There are 12 candidates, all of them crystals of three elements. We want one with a maximum zone-centre phonon frequency without LO shift of 276 cm⁻¹, accurate to 30 cm⁻¹. The calculations use PBEsol, run in the unnamed code.

Before starting, we collect the mean nearest-neighbour distance of each candidate. These results come from earlier calculations and appear in the table below.

| candidate | mean nearest-neighbour distance (Å) |
|---|---|
| TaSiC2 (P-6m2) | 2.01 |
| Hf2GaC (P6_3/mmc) | 2.42 |
| Sr3NiO4 (Pm-3m) | 2.47 |
| TiSiO4 (P-3m1) | 1.69 |
| Rb2PdC2 (P-3m1) | 2.15 |
| Sc4CoIr7 (C2/m) | 2.66 |
| MgAuSn (P6_3mc) | 2.75 |
| Ta2NbC3 (P-62c) | 2.15 |
| ThRu2Sn2 (I4/mmm) | 2.74 |
| ZnCr2O4 (I4_1/amd) | 1.96 |
| NbSi2C3 (P3m1) | 1.93 |
| CoPtSi (half-Heusler) | 2.36 |

We can use a trend found in earlier results for crystals of three elements. In these crystals, the maximum zone-centre phonon frequency without LO shift is mostly lower where the mean nearest-neighbour distance is larger. That guides our choice.

The first candidate is Sr3NiO4. Its maximum zone-centre phonon frequency without LO shift comes out as 343 cm⁻¹.

That value is too high. A larger mean nearest-neighbour distance should help, so we try ThRu2Sn2 (2.74 Å). The result is 263 cm⁻¹.

The value matches the target within the tolerance. This crystal is the one sought, found after two runs.